Using PBEsol in Quantum ESPRESSO 7.5, we search for the pressure at which the mean nearest-neighbour distance of Ru (hcp) equals 2.6197 Å within 0.0007 Å. The available runs cover 0, 2, 4 and 6 GPa, and no other settings.

Starting at 2 GPa, we obtain 2.6240 Å. We move to 6 GPa, since the value so far is too high and pressure usually brings the atoms closer together. This run gives 2.6150 Å.

Drawing a straight line through the last two results, we expect the target at about 3.9 GPa. We run at the closest available setting, 4 GPa, and get 2.6195 Å. We are within the tolerance now, so the search stops here after three runs.